The task is to determine the pressure at which the maximum zone-centre phonon frequency without LO shift of FeSi (P2_13) reaches 500.3 cm⁻¹, within 2.0 cm⁻¹. This is addressed by calculations with r2SCAN in VASP. Calculations are available only at the following settings: 0, 4, 8 and 12 GPa.

The first run, at 0 GPa, gives 488.8 cm⁻¹. The first run, at the extreme setting, fell short of the target. The search is thus confined to one side, and the next run, at 4 GPa, gives 500.5 cm⁻¹. The result agrees with the target of 500.3 cm⁻¹ within the tolerance, so no further runs are needed. If interpolated between the runs, exactly 500.3 cm⁻¹ would correspond to approximately 3.93 GPa.